**The band gap of crystals of four elements and the search for a specified value**

Which of 9 crystals of four elements has a band gap of 0.770 eV, to within 0.090 eV? To answer this, candidates are calculated one after another with HSE06@PBE in GPAW. Prior to these calculations, all structures were relaxed with rev-vdW-DF2.

As a basis for the selection, the table lists the previously known mean atomic mass of each candidate.

```
candidate          mean atomic mass (u)
Sr2TaBiO6 (Pmm2)                   66.1
WMo3Te6S2 (Pm)                    108.5
PdPtSe2S2 (Pc)                     87.3
AgBiSCl2 (Cmcm)                    84.0
Ge2BiSbSe5 (P3m1)                  96.8
SrSiS2F2 (Pmn2_1)                  36.3
AgBiHN (R3m)                       83.0
YInGe2Te5 (P3m1)                  109.7
GeBi3SbS7 (P3m1)                   87.1
```

Earlier results for crystals of four elements show that those with a higher mean atomic mass mostly have a smaller band gap. This guides the choice of candidates. The first calculation, for AgBiHN, gives 1.170 eV. Since the result is too high, the search moves to a higher mean atomic mass. The candidate PdPtSe2S2, whose mean atomic mass is 87.3 u, gives 0.802 eV. This crystal therefore meets the target of 0.770 eV, and the search concludes after two runs.